Screening crystals of space group Pm-3m for a target bulk modulus

Suppose a bulk modulus of 119.8 GPa is required, within 7.0 GPa. Which of 10 crystals of space group Pm-3m provides it? We calculate candidates one at a time, using SevenNet with SevenNet-0. Before starting, we collect the volume per atom of each candidate from earlier calculations in a table.

```
candidate  volume per atom (Å³)
Sc3TiN4                  11.001
V4N                      11.695
Ta4N                     16.073
LaLu3S4                  20.983
Ba3GeO                   32.783
PdCu3N                   11.669
Ca3GeP                   31.186
Nb4N                     16.341
Ca3PF3                   21.664
Lu3ZrS4                  19.007
```

For crystals of space group Pm-3m, a larger volume per atom mostly goes with a lower bulk modulus, as earlier results show. We use this to choose. For Ta4N, the first candidate, the result is 195.8 GPa. To bring the value down, Ca3PF3 is calculated (volume per atom 21.664 Å³, larger): 56.6 GPa. Next, a linear estimate gives a volume per atom of about 19.126 Å³, and Lu3ZrS4, with 19.007 Å³, is the closest candidate left. It gives 121.6 GPa. That result matches the target of 119.8 GPa, and the search stops after three runs.